This section follows a search through 9 films that contain hafnium for an electron affinity of 2.7 eV, with a tolerance of 0.1 eV, where each candidate was calculated in turn with LDA in Quantum ESPRESSO. Each structure entered these calculations after a prior relaxation with PBEsol.

The following table gathers the band gap of the candidates, taken from earlier calculations.

| candidate | crystal structure | film | band gap (eV) |
|---|---|---|---|
| HfTiO4(010) | P2_12_12 | 10.1 Å | 2.8 |
| Hf5S2O8(100) | – | 12 Å, S at the surface | 1.4 |
| ZrHfO4(100) | Pmmn | 7.1 Å | 3.5 |
| Zr3Hf3Se4O8(001) | – | 8 Å, Se at the surface | 1.4 |
| HfTeO(11-20) | P3m1 | 8.8 Å | 1.0 |
| HfO2(010) | P2_1/c | 10.3 Å | 1.9 |
| Hf5Se2O8(100) | – | 12 Å, Se at the surface | 0.2 |
| Zr3Hf3S4O8(001) | – | 8 Å, S at the surface | 2.0 |
| Hf2Sn3O10(001) | – | 8 Å, Hf at the surface | 1.6 |

For films that contain hafnium, previous results indicate that the electron affinity is mostly smaller when the band gap is larger, and the search made use of this.

The first candidate is Hf5Se2O8(100), whose electron affinity comes out as 5.2 eV. Being too high, the result leads to Zr3Hf3S4O8(001), a candidate with a larger band gap of 2.0 eV. Its calculation gives 5.1 eV. To bring the value down, the search moves to a larger band gap and takes ZrHfO4(100) (3.5 eV), which gives 2.7 eV. This crystal meets the target within the tolerance and ends the search.